This page tracks a search through 11 crystals of three elements for a minimum direct gap of 2.008 eV within 0.100 eV, with each candidate calculated separately in SIESTA at the AM05 level. Below is the mean nearest-neighbour distance of every candidate as obtained in earlier calculations.

| candidate | structure | mean nearest-neighbour distance (Å) |
|---|---|---|
| Zn2TeS | P-4m2 | 2.4255 |
| Cu2PbS2 | I4/mmm | 2.5322 |
| Al5InSb6 | P31m | 2.6897 |
| ZnPbTe2 | P6_3mc | 2.7840 |
| LiTaO3 | R-3 | 1.9596 |
| Ga5AsP4 | R3m | 2.3796 |
| MgZnO2 | Pmn2_1 | 1.9769 |
| AlGa2N3 | Cm | 1.9207 |
| LaTaO4 | C2/m | 1.9968 |
| Al3Sb2As | I-4m2 | 2.5910 |
| AlCuS2 | I-42d | 2.2838 |

To pick candidates, we rely on what earlier results for crystals of three elements show: those with a larger mean nearest-neighbour distance mostly have a smaller minimum direct gap. The search begins with Cu2PbS2, at 0.206 eV. Because the result is too low, we choose LaTaO4 next, whose mean nearest-neighbour distance of 1.9968 Å is smaller. Its value is 4.134 eV. A linear estimate based on the last two results points to a mean nearest-neighbour distance of about 2.2866 Å. Among the candidates still open, AlCuS2 (2.2838 Å) is nearest, giving 1.981 eV. Since the result agrees with the target value, 2.008 eV, within the tolerance, this is the crystal we wanted.